Among 10 crystals that contain silicon, I am looking for one with a maximum zone-centre phonon frequency without LO shift of 350.08 cm⁻¹, within 30.00 cm⁻¹. I calculate the maximum zone-centre phonon frequency without LO shift one candidate at a time with PBEsol in VASP.

Earlier calculations already provide the mean nearest-neighbour distance of each candidate. I list these values here.

| candidate | structure | mean nearest-neighbour distance (Å) |
|---|---|---|
| BaSi2 | P4_132 | 2.7346 |
| ZnSiBi2 | P4/mmm | 3.0973 |
| MgSiSe3 | R-3 | 2.4951 |
| Si3Ge2Sn | Imm2 | 2.4311 |
| Ni2SiGe | Heusler | 2.4851 |
| Si2Ge3Sn | I-4m2 | 2.4505 |
| TiSi5N8 | F-43m | 1.8496 |
| Li2SiN2 | I4/mmm | 1.7851 |
| Si3Ge2SnN8 | C2 | 1.7719 |
| VSi2 | P6_422 | 2.4713 |

I used a trend from earlier results for crystals that contain silicon. Those with a larger mean nearest-neighbour distance mostly have a lower maximum zone-centre phonon frequency without LO shift.

The first calculation, for VSi2, gives 426.60 cm⁻¹. Above target, so the next candidate is MgSiSe3, with a larger mean nearest-neighbour distance of 2.4951 Å. It gives 392.29 cm⁻¹. Since the result is too high, I moved to BaSi2, whose mean nearest-neighbour distance is larger at 2.7346 Å. The result is 367.90 cm⁻¹. I therefore ended the search here, since this is the crystal I set out to find.